### Target transverse strain of Ba3Si6N2O12 (P-3): scan over strain along [1-100] under uniaxial stress

The question was at which strain along [1-100] under uniaxial stress the transverse strain of Ba3Si6N2O12 (P-3) would come to 0.3 %, with a tolerance of 0.1 %. Calculations with PBEsol in VASP were used to answer it. Only the settings -2, -1, +1 and +2 % were accessible to the calculations.

We started at -2 %, which gave 0.6 %. The value at that point was too high. Since a crystal that is stretched in one direction usually shrinks across it, the next run used +1 %, which gave -0.3 %. A linear estimate from the last two runs put the target at about -1.0 %, so we ran at -1 %, the closest setting available. It gave 0.3 %. This was close enough to the target, and we stopped the search at that point.

All runs made so far are collected in the following table in the order they were carried out.

\begin{tabular}{lr}
\hline
strain (\%) & transverse strain (\%) \\
\hline
-2 & 0.6 \\
1 & -0.3 \\
-1 & 0.3 \\
\hline
\end{tabular}